Screening crystals that contain selenium for a target minimum direct gap

Task: find which of 13 crystals that contain selenium has a minimum direct gap of 0.35 eV, within 0.08 eV. Minimum direct gap calculated one candidate at a time with PBEsol in FLEUR MaX-R8.1. Before the runs, all structures had been relaxed with r2SCAN. Listed below: candidates and mean atomic mass (known beforehand).

```json
[
  {"candidate": "CdSe", "structure": "wurtzite", "mean atomic mass (u)": 95.69},
  {"candidate": "Pb6SeS5", "structure": "P2/m", "mean atomic mass (u)": 123.54},
  {"candidate": "K2Se", "structure": "antifluorite", "mean atomic mass (u)": 52.39},
  {"candidate": "Ge4PbTe2Se3", "structure": "R3m", "mean atomic mass (u)": 98.98},
  {"candidate": "GaAuSiSe4", "structure": "I-4", "mean atomic mass (u)": 87.24},
  {"candidate": "Pb2SeS", "structure": "P4/mmm", "mean atomic mass (u)": 131.36},
  {"candidate": "Ca2CdSe2F2", "structure": "P-4m2", "mean atomic mass (u)": 55.50},
  {"candidate": "AlAgSe2", "structure": "I-42d", "mean atomic mass (u)": 73.20},
  {"candidate": "Pb6SeS5", "structure": "C2/m", "mean atomic mass (u)": 123.54},
  {"candidate": "MgSe", "structure": "P4_2/mnm", "mean atomic mass (u)": 51.64},
  {"candidate": "Cd4SeS3", "structure": "P3m1", "mean atomic mass (u)": 78.10},
  {"candidate": "Al3CuP2Se2", "structure": "P-4m2", "mean atomic mass (u)": 45.55},
  {"candidate": "ZnAlGaSe4", "structure": "I-4", "mean atomic mass (u)": 68.28}
]
```

Guide for the search: in earlier results for crystals that contain selenium, minimum direct gap mostly falls as mean atomic mass rises, a higher mean atomic mass going with a smaller minimum direct gap. Run 1, Ca2CdSe2F2: minimum direct gap 1.86 eV. Too high, so the search moves to a higher mean atomic mass. Pb6SeS5 (P2/m), with 123.54 u, gives 0.29 eV. This crystal fits. No further candidates checked.